The aim was to find the biaxial strain in the (10-10) plane for which Zn5TeSe2S2 (R3m) has a density of 4.866 g/cm³, to a tolerance of 0.009 g/cm³. Calculations were carried out with Stillinger-Weber in LAMMPS. Runs are available at 0, +0.8, +1.6 and +2.4 % and at no other settings.

At 0 %, the initial run gave a value of 4.884 g/cm³. The value obtained so far was too high. Since stretching a crystal usually lowers its density, the next run used +1.6 %, which gave 4.797 g/cm³. The results at 0 % and +1.6 % bracket the target. A run at the intermediate setting +0.8 % yielded 4.840 g/cm³. Although the target of 4.866 g/cm³ is bracketed by the results for 0 % and +0.8 %, two neighbouring settings, neither lies within the tolerance, so the search stops without a match. The closest result is 4.884 g/cm³, obtained with 0 %. Interpolating linearly, the target would be reached at roughly +0.33 %.